# Selection of a crystal from crystals with the zinc-blende structure by its shear modulus

Sought: a crystal among 9 crystals with the zinc-blende structure whose shear modulus is 93.9 GPa, within 3.0 GPa. The shear modulus is obtained with MACE-MPA-0 in MACE, for one candidate at a time.

Earlier calculations provide the mean nearest-neighbour distance of every candidate. The values are shown below.

| candidate | mean nearest-neighbour distance (Å) |
|---|---|
| GaN | 1.965 |
| GaP | 2.385 |
| GaSb | 2.686 |
| GePb | 2.754 |
| CdO | 2.230 |
| HfN | 2.101 |
| GaAs | 2.485 |
| MgTe | 2.810 |
| GaGe | 2.509 |

A trend known from earlier results for crystals with the zinc-blende structure was used: a larger mean nearest-neighbour distance mostly goes with a lower shear modulus.

The calculation for the first candidate, GePb, yields 10.9 GPa. With the result too low, GaN is taken next, as its mean nearest-neighbour distance of 1.965 Å is smaller. It gives 97.8 GPa. The straight line through the two latest results indicates a mean nearest-neighbour distance of about 2.000 Å. Among those left, HfN, at 2.101 Å, is nearest. It yields 70.4 GPa. The search is concluded without a match. From the results obtained and the rule used to guide the search, the wanted crystal is expected to have a mean nearest-neighbour distance between 1.965 Å and 2.101 Å, but none of the untried candidates falls within this interval. The closest value found was that of GaN, 97.8 GPa.